This search aimed to find the strain along [110] under uniaxial stress that brings the volume per atom of AlPd (CsCl type) to 14.045 Å³, within 0.007 Å³. All runs used PET-OMAD-S in UPET. Runs were only possible at -1.6, -0.8, 0, +0.8 and +1.6 %.

The first run, at +1.6 %, gave 14.154 Å³. Because stretching a crystal usually gives it more volume and the last result was too high, the next setting followed directly: +0.8 %. Its run gave 14.113 Å³. A straight line through the last two runs reached the target at about -0.53 %. The nearest available setting was -0.8 %, which gave 14.041 Å³. It lay within the tolerance, and the search stopped there.

For reference, all runs are given below in the order in which they were performed.

| strain (%) | volume per atom (Å³) |
|---|---|
| 1.6 | 14.154 |
| 0.8 | 14.113 |
| -0.8 | 14.041 |